This section looks for a crystal among 13 crystals of space group R3 whose band gap is 4.82 eV, give or take 0.20 eV. Candidates are calculated one by one with r2SCAN in VASP 6.6.1. The geometries were taken from an earlier relaxation carried out with PBE. For guidance, the table below gives the known mean atomic mass of every candidate.

| candidate | mean atomic mass (u) |
|---|---|
| KNaBi2O6 | 58 |
| Co4Si3Ge | 49 |
| Y3GaO6 | 43 |
| KNaSb2O6 | 40 |
| Sc2GeSnO6 | 38 |
| ScTiBi2O6 | 61 |
| AlGa6Sb7 | 93 |
| Sc3GaO6 | 30 |
| BaHfMn2O6 | 52 |
| ScFeBi2O6 | 61 |
| Al3GaO6 | 25 |
| TiMn2SnO6 | 37 |
| FeNi2AsO6 | 34 |

The choice is guided by earlier results for crystals of space group R3: those whose mean atomic mass is higher mostly have a band gap that is smaller.

1. Our first calculation, for ScTiBi2O6, yields 0.00 eV.
2. Too low, so a lower mean atomic mass is called for. The next choice is Sc3GaO6, at 30 u, and it yields 4.80 eV.

This is the crystal we were looking for, so the search stops here.